Band gap of HfSeS (P3m1) as a function of biaxial strain in the (0001) plane

At which biaxial strain in the (0001) plane does the band gap of HfSeS (P3m1) reach 0.15 eV, within 0.01 eV? Calculations with LDA in SIESTA 5.4.2 answer this. We can run at -1, -0.5, 0, +0.5 and +1 %. No other settings are possible.

The search begins with a run at +0.5 %, which gives 0.35 eV. Too high so far. To find the direction, we try 0 %. The result is 0.32 eV. The direction was right, the step too short. So we continue to -1 %. The result is 0.15 eV. The result lies within the tolerance. No further runs are needed.

All runs described above are listed here in order.

```
strain (%)  band gap (eV)
0.5                  0.35
0                    0.32
-1                   0.15
```